Problem: determine the biaxial strain in the (111) plane that gives ZnS (zinc blende) a volume per atom of 20.494 Å³ ± 0.030 Å³. Method: PET-OMat-S, as run in UPET 0.3.1. The setting can take only the values -1, -0.5, 0, +0.5 and +1 %, and each run uses one of these.

The search starts at 0 %. The result there is 20.198 Å³. The current value is too low, and stretching a crystal usually gives it more volume. Accordingly, +0.5 % is chosen next. It gives 20.344 Å³.

A straight line through the last two points puts the target near +1.01 %. We run at +1 %, the nearest available setting, and obtain 20.489 Å³. This agrees with the target of 20.494 Å³ to within the tolerance, which ends the search after three runs.